Our aim is a density of 5.74 g/cm³ for In6SbAs2P3 (P-4m2), within 0.03 g/cm³, by choosing the pressure. We find the right setting through PET-OMAD-S calculations done with UPET. For this question, results are available only for 0, 2, 4, 6 and 8 GPa.

We begin at 0 GPa, which gives 5.26 g/cm³. The result is too low. Physics helps with the next choice here: pressure raises the density. Following this, we move to 2 GPa, which gives 5.43 g/cm³. A straight line through the last two runs reaches the target at about 5.6 GPa. The nearest setting available is 6 GPa, which gives 5.73 g/cm³. This is within the tolerance, so the search ends here.